Matching a required Fermi velocity within crystals of space group Pmm2 that contain palladium

Which of 10 crystals of space group Pmm2 that contain palladium has a Fermi velocity of 8.8 ×10⁵ m/s within 0.3 ×10⁵ m/s? Candidates are calculated one at a time with PBEsol in Quantum ESPRESSO. Known volumes per atom of the candidates, from earlier calculations, are as follows.

| candidate | volume per atom (Å³) |
|---|---|
| ZnHg2Pd | 17.41 |
| CoPdGe2 | 13.84 |
| TiPdGe2 | 15.52 |
| MnNiPd2 | 13.30 |
| PdIrSi2 | 13.63 |
| ZnIn2Pd | 18.31 |
| Fe2NiPd | 12.09 |
| Au3Pd | 16.36 |
| Ti2AuPd | 15.62 |
| ZnCd2Pd | 16.74 |

For crystals of space group Pmm2 that contain palladium, earlier results show that those with a larger volume per atom mostly have a higher Fermi velocity. The next candidate is chosen on this basis. The first candidate is PdIrSi2, with a Fermi velocity of 5.6 ×10⁵ m/s. To raise the value, a crystal with a larger volume per atom is taken: Ti2AuPd, at 15.62 Å³. Its result is 2.6 ×10⁵ m/s. Against the rule of thumb, Ti2AuPd moved the result away from the target. The volume per atom does not determine the outcome alone. The search goes on. Since the value falls short of the target, ZnIn2Pd is chosen next for its larger volume per atom of 18.31 Å³. Result: 8.7 ×10⁵ m/s. This crystal meets the target of 8.8 ×10⁵ m/s within tolerance. The search ends after three runs.